Search among crystals of space group C2/m for a given band gap

I am looking for a crystal among 13 crystals of space group C2/m whose band gap is 3.496 eV, give or take 0.100 eV. Each candidate is calculated separately with BLYP in SIESTA. All structures used here had already been relaxed with PBEsol.

Known values of the mean atomic mass for all candidates:

```
candidate  mean atomic mass (u)
Na5Br2Cl3                    38
TiV3O8                       27
CaH2CClO3                    17
Sc3AlN4                      27
Sc4CoIr7                    132
Hf4CoIr7                    177
La2YAg3O6                    66
Zr4CoIr7                    147
ZrWN2O2                      56
AlPb                        117
ScAlN2                       25
Li3La2YO6                    40
Ti4CoIr7                    133
```

Earlier results for crystals of space group C2/m show that those with a higher mean atomic mass mostly have a smaller band gap. This relation guides the choice among the candidates.

The first calculation, for Sc4CoIr7, gives a band gap of 0.000 eV. Below the target, so next comes CaH2CClO3, whose mean atomic mass is lower at 17 u. It gives 3.540 eV. That matches the target of 3.496 eV, and the search ends after two runs.